# Setting the static permittivity of PbTiO3 (P4mm) by strain along [110] under uniaxial stress

Sought here is the strain along [110] under uniaxial stress at which PbTiO3 (P4mm) attains a static permittivity of 34.20, within 0.20, as calculated with PBE in VASP 6.6.1. At present, runs can be set up at -1.5, -0.75, 0, +0.75 and +1.5 % only.

The first run, at 0 %, gives 32.91. With the value below the target and only one run so far, a second run at −0.75 % is needed. It yields 31.89. Drawing a straight line through the last two results puts the target near +0.95 %, so the next run is at +0.75 %. It gives 34.20. Since the result falls within the tolerance of the target, the search ends.